## The density of states near the Fermi level of films that contain hafnium: a screening for a target value

Out of 8 films that contain hafnium, one is sought whose density of states near the Fermi level equals 0.374 states/eV per atom within 0.010 states/eV per atom. The density of states near the Fermi level is computed candidate by candidate with PBEsol in the unnamed code. Previous calculations have determined the mean nearest-neighbour distance of all candidates. The table gives these results.

<table>
<tr><th>candidate</th><th>crystal structure</th><th>film</th><th>mean nearest-neighbour distance (Å)</th></tr>
<tr><td>ZrHfC2(11-20)</td><td>P-6m2</td><td>8.3 Å</td><td>2.2279</td></tr>
<tr><td>Hf2Ge2SbP(100)</td><td>–</td><td>8 Å, P at the surface</td><td>2.6768</td></tr>
<tr><td>Hf2V2SO7(010)</td><td>–</td><td>13 Å, S at the surface</td><td>1.9789</td></tr>
<tr><td>BaHfAs2(11-20)</td><td>R-3m</td><td>6.0 Å</td><td>2.7680</td></tr>
<tr><td>Hf5Sn6Sb4(0001)</td><td>–</td><td>13 Å, Sb at the surface</td><td>2.9358</td></tr>
<tr><td>HfTaNbC3(110)</td><td>I4mm</td><td>6.7 Å</td><td>2.1702</td></tr>
<tr><td>Hf2Ti2Si6GeSn(100)</td><td>–</td><td>9 Å, Sn at the surface</td><td>2.5655</td></tr>
<tr><td>HfSn2(0001)</td><td>P6_222</td><td>7.6 Å</td><td>2.9737</td></tr>
</table>

Earlier results for films that contain hafnium show that a larger mean nearest-neighbour distance mostly goes with a higher density of states near the Fermi level. This trend guides the choice of candidates.

The first candidate is Hf2Ti2Si6GeSn(100). Its density of states near the Fermi level comes out as 0.550 states/eV per atom. The target lies below this value. The next crystal should have a smaller mean nearest-neighbour distance, and ZrHfC2(11-20), at 2.2279 Å, is chosen. Its result is 0.380 states/eV per atom. At 0.380 states/eV per atom, the value for ZrHfC2(11-20) is close enough to 0.374 states/eV per atom. The search is complete after two runs.